Here's the question: at which biaxial strain in the (001) plane does the band gap of AlGaInN3 (Cm) reach 1.151 eV, to within 0.007 eV? We answer it with PBEsol calculations in Quantum ESPRESSO. Our options for the calculation are -1.5, 0, +1.5 and +3 %. Any answer has to be one of these.

We start at −1.5 % and get 1.168 eV. Look at where we started: an end of the range, and the value was already too high. Only one direction is left, so we go to +1.5 %, which gives 1.107 eV. From a linear estimate based on the last two runs, the target should be near −0.7 %, so the next run is at 0 %, the nearest available, giving 1.147 eV. Close enough to 1.151 eV, and the search ends after three runs.